Our task is to locate the strain along [001] under uniaxial stress that brings the mean nearest-neighbour distance of Mn2ZnS3 (Immm) to 2.481 Å, within 0.001 Å, by means of PBEsol calculations in the unnamed code. Only the settings 0, +1.5, +3 and +4.5 % may be used for runs. Intermediate values are not accessible.

At 0 %, the initial run gives 2.486 Å.

The first run was made at the extreme setting, and the value obtained is too high. Only settings on one side remain, so +1.5 % is taken next. It gives 2.481 Å.

The result therefore meets the target within the tolerance. In total, two runs were needed.